The target was a minimum direct gap of 1.34 eV, within 0.05 eV, for ZnCdSe2 (R3m), to be reached by choosing the thickness of a film with (11-20) faces. The calculations were done with PBE in VASP 6.6.1. Runs were possible only at 4.2, 8.4, 12.6 and 16.8 Å.

The starting point was 4.2 Å, where the value came out as 2.09 eV.

Because the first run had already used an extreme setting and its value was too high, the search could only move in one direction. The next run used 8.4 Å, which gave 1.54 eV.

The direction was right, but the target was not yet reached, so 12.6 Å came next and gave 1.31 eV.

This met the target within the tolerance. In all, three runs were made.